Among 9 crystals of space group I4/mmm that contain selenium, a formation energy of -0.54 eV/atom, within 0.05 eV/atom, is sought. Each candidate is calculated in turn with SevenNet-0 in SevenNet 0.13.0. Earlier calculations give the mean nearest-neighbour distance for each candidate, as follows.

| candidate | mean nearest-neighbour distance (Å) |
|---|---|
| Ge3Te2Se | 2.872 |
| Mg5SeS4 | 2.591 |
| Sn3Te2Se | 3.059 |
| AgTe2Se | 2.882 |
| Bi2SeO2 | 2.537 |
| Pb3SeS2 | 3.002 |
| Ba3SeO2 | 2.728 |
| Pb3Te2Se | 3.144 |
| KNi2Se2 | 2.585 |

Earlier results for crystals of space group I4/mmm that contain selenium show that a larger mean nearest-neighbour distance mostly goes with a higher formation energy. This guides the choice of candidates.

The search starts with Pb3Te2Se, which gives -0.48 eV/atom.

The value lies above the target, so Pb3SeS2 is chosen for its smaller mean nearest-neighbour distance, 3.002 Å. It yields -0.55 eV/atom.

The result is within the tolerance. This crystal is the one sought, found after two runs.